### Finding the pressure that gives a target band gap for H4C8N (P-1)

Target: band gap of H4C8N (P-1) equal to 1.26 eV within 0.01 eV, varying pressure. Method r2SCAN+D4, code unnamed. There are no runs outside 0, 1, 2 and 3 GPa, so intermediate settings cannot be checked.

I began at 1 GPa and got 1.43 eV. Too high. With a single point the direction is unknown, so a second run at 0 GPa: 1.55 eV. The last two runs, joined by a straight line, reach the target at roughly 2.4 GPa. At 2 GPa, the nearest possible setting, the result is 1.34 eV. A straight-line estimate through the last two runs gives about 2.8 GPa. Running the nearest setting, 3 GPa, yields 1.26 eV. The target was 1.26 eV, and this result is within the tolerance, which ends the search.